Among 11 crystals that contain zinc, we look for one with a formation energy of -0.51 eV/atom, to within 0.05 eV/atom. Candidates are calculated one after another with LDA in CP2K.

The mean nearest-neighbour distance of every candidate is already known from earlier calculations. The table lists these values.

```
candidate    structure  mean nearest-neighbour distance (Å)
ZnSnAsP           P3m1                               2.4253
MgZnPI            Pmm2                               2.4663
Zn5Te2S3           R3m                               2.3755
ZnCd3Te4          P3m1                               2.7246
Zn4Se3S          Pm-3m                               2.5868
ZnCdHgTe3         Imm2                               2.7100
Zn6Te4SeS        P-4m2                               2.5019
ZnGePbS4           R3m                               2.4181
V2Zn2O7           C2/m                               1.7579
CdZnS2             R3m                               2.3520
ZnO        zinc blende                               1.9549
```

Guide for the search: in earlier results for crystals that contain zinc, a larger mean nearest-neighbour distance mostly came with a higher formation energy.

1. For the first candidate, ZnCd3Te4, the result is -0.36 eV/atom.
2. Too high, so we move to a smaller mean nearest-neighbour distance. For ZnCdHgTe3, with 2.7100 Å, the result is -0.30 eV/atom.
3. Against the rule of thumb, ZnCdHgTe3 moved the value away from the target. The mean nearest-neighbour distance alone does not decide the outcome. Since the value is above the target, Zn4Se3S is chosen next for its smaller mean nearest-neighbour distance of 2.5868 Å. It yields -0.46 eV/atom.

This is the crystal sought. It was found after three runs.